At which strain along [010] under uniaxial stress does the mean nearest-neighbour distance of TaPO4 (Cmmm) reach 1.7707 Å, within 0.0010 Å? We answer this with PBEsol calculations in the unnamed plane-wave code. We can only run the calculations at 0, +1, +2 and +3 %.

The first run, at +3 %, gives 1.7854 Å. So far the result is too high. We know that stretching a crystal usually moves its atoms apart. This points to +1 %, which gives 1.7714 Å. This lies within the tolerance of the target. The search took two runs.